This section locates, by PBEsol calculations in the unnamed code, the biaxial strain in the (001) plane for which the minimum optical phonon frequency of GeO2 (rutile) equals 144.26 cm⁻¹ within 0.40 cm⁻¹. Calculations are available only at -1, -0.5, 0, +0.5 and +1 %.

We begin at 0 %, which gives 148.73 cm⁻¹. The result lies above the target. To establish the direction, a second run at +1 % is needed, and it gives 152.98 cm⁻¹. From the last two runs, a linear estimate puts the target at about -1.05 %. The closest available setting is -1 %, which gives 144.11 cm⁻¹. The search ends at -1 %, where the result, 144.11 cm⁻¹, agrees with 144.26 cm⁻¹ within the tolerance.